### Setting the electron affinity of Zn2CdHgS4 (P3m1) by thickness of a film with (11-20) faces

At what thickness of a film with (11-20) faces does the electron affinity of Zn2CdHgS4 (P3m1) reach 4.04 eV, within 0.02 eV? Calculations with r2SCAN in the unnamed code answer this. The structures were relaxed beforehand with PBEsol. Calculations can be done for 3.9, 5.9, 7.9 and 9.8 Å and for no other setting.

Start at 7.9 Å. This gives 4.00 eV. The value is too low. One run cannot tell the direction. We try 9.8 Å next and get 4.04 eV. This meets the target, 4.04 eV, within the tolerance. The search took two runs.